Finding the biaxial strain in the (001) plane that gives Zr3W3C5 (Cm) the wanted density

The question here is at which biaxial strain in the (001) plane the density of Zr3W3C5 (Cm) reaches 10.44 g/cm³, within 0.02 g/cm³. I answer it with calculations using PET-MAD-S 1.6 in UPET 0.3.1. Runs are possible only at the following settings: -2, -1, 0, +1 and +2 %.

First run: at 0 %, the value is 10.64 g/cm³. So far the result is too high. It is known that stretching a crystal usually lowers its density. That points to +1 % as the next setting, and it gives 10.51 g/cm³. From the last two runs, a linear estimate gives +1.5 %. The closest setting available is +2 %, and it gives 10.39 g/cm³. Result: no suitable setting. +1 % and +2 % are adjacent, and the target of 10.44 g/cm³ falls between their values, though neither is within the tolerance. Of the two, +2 % is closer, giving 10.39 g/cm³. Linear interpolation suggests the target would be met at about +1.6 %.